### TaNb4VC2N4 (Cm): steering its density with the strain along [100] under uniaxial stress

We look for the strain along [100] under uniaxial stress that gives TaNb4VC2N4 (Cm) a density of 8.707 g/cm³, within 0.010 g/cm³, using PET-OMat-S calculations in UPET 0.3.1. The available runs cover -1, 0, +1 and +2 % and nothing in between.

We start at +2 % and obtain 8.581 g/cm³. It is known that stretching a crystal usually lowers its density. With the current value too low, the search moves to +1 % and obtains 8.632 g/cm³. The result is closer, but not yet at the target, so we continue to -1 % and get 8.736 g/cm³. A straight line through the last two runs reaches the target at about -0.4 %. The nearest available setting is 0 %, which gives 8.687 g/cm³. None of the settings works. The target of 8.707 g/cm³ lies between the values from -1 % and 0 %, adjacent settings that both fall outside the tolerance. Of these, 0 % is closer, with 8.687 g/cm³. Interpolating linearly, the target corresponds to about -0.4 %.